### The volume per atom across crystals that contain arsenic: a search for a set value

The task is to find which of 11 crystals that contain arsenic has a volume per atom of 31.109 Å³, within 0.400 Å³. The volume per atom is calculated for one candidate at a time with PET-OMat-S+D3(BJ) in UPET. The following table lists the mean atomic mass, already known, for each candidate.

| candidate | structure | mean atomic mass (u) |
|---|---|---|
| Al3In3As5P | P3m1 | 69.25 |
| NaMgAs | P4/nmm | 40.74 |
| AlIn4Sb3As2 | R3m | 100.14 |
| In5As3N2 | C2 | 82.69 |
| Ca6SbAsN2 | Fm-3m | 46.52 |
| Ga3AsP2 | P3m1 | 57.67 |
| In4Sb2AsP | P-42m | 101.09 |
| GaAl3As4 | P-43m | 56.29 |
| Al4SbAsP2 | Pm | 45.82 |
| Al3InAs4 | Amm2 | 61.93 |
| AlIn4As5 | I-4m2 | 86.09 |

Among crystals that contain arsenic, a higher mean atomic mass has in earlier results mostly gone with a larger volume per atom, and the choice is made accordingly. The search begins with Ca6SbAsN2, which gives 21.519 Å³. Since the value falls short of the target, the search moves to a higher mean atomic mass and takes In4Sb2AsP (101.09 u). Its result is 30.942 Å³. The value is within the tolerance of the target, so this is the crystal that was looked for, and two runs were needed.